**Search over share of As replaced by Sb for the target volume per atom of ZnGaAsS (R3m)**

The goal is the share of As replaced by Sb that brings the volume per atom of ZnGaAsS (R3m) to 21.53 Å³, with a tolerance of 0.20 Å³. The runs use r2SCAN+D3(BJ)-ATM in the unnamed code. We can run calculations only at 0, 33.3, 66.7 and 100 %.

The first run, at 100 %, gives 24.12 Å³. The first run uses a setting at the end of the available range and gives a value that is too high. Only settings on one side remain, so the next run uses 66.7 %, which gives 23.05 Å³. A straight line through the last two runs reaches the target at about 19 %. The nearest available setting is 33.3 %, which gives 22.01 Å³. The last step moved in the right direction but not far enough, so the next run goes further, to 0 %. It gives 21.03 Å³. Between 0 % and 33.3 % there is no further setting, and the target of 21.53 Å³ sits between their results. Neither is within the tolerance. The search reports 33.3 % as the closest, at 22.01 Å³, and estimates by a straight line that the target lies near 17 %.